At which strain along [010] under uniaxial stress does the density of Ti2NbVO8 (Pmmm) come to 4.557 g/cm³, within 0.005 g/cm³? This is determined here with PET-OMat-S calculations carried out in UPET. The calculations are possible at the settings -3, -2, -1 and 0 % and at no others.

The first calculation, at −1 %, gives 4.585 g/cm³. Stretching a crystal usually lowers its density, as is known from physics. With the current value too high, this fixes the side on which the next setting lies, and 0 % was therefore run. Its result was 4.555 g/cm³. The value now agrees with the target of 4.557 g/cm³ within the tolerance, and the search is complete after two runs.